Share of Fe replaced by Mo as a means of setting the mean nearest-neighbour distance of Fe3Ni2 (C2/m)

At which share of Fe replaced by Mo does the mean nearest-neighbour distance of Fe3Ni2 (C2/m) come to 2.437 Å, within 0.003 Å? This question is addressed by PBE calculations performed with the unnamed code. No settings other than 0, 33.3, 66.7 and 100 % were included in the calculations.

At 66.7 %, the first run returns 2.484 Å. The value is too high. Since one run alone does not show which way to proceed, a further run is made at 0 %, which yields 2.437 Å. Agreement with 2.437 Å is thus achieved within the tolerance, concluding the search after two runs.